I wanted to find the pressure at which WOF4 (I4) has a band gap of 4.55 eV (tolerance 0.01 eV), so I ran the unnamed code with PBEsol at several settings. Runs are possible only at 0, 0.9, 2.1 and 4.5 GPa.

Starting at 0 GPa, I got a value of 4.70 eV.

The value from my first run was too high, and that run had used the last setting available in that direction. That left one side only, so I tried 2.1 GPa and got 4.55 eV.

This is close enough to 4.55 eV, and the search ended with that run.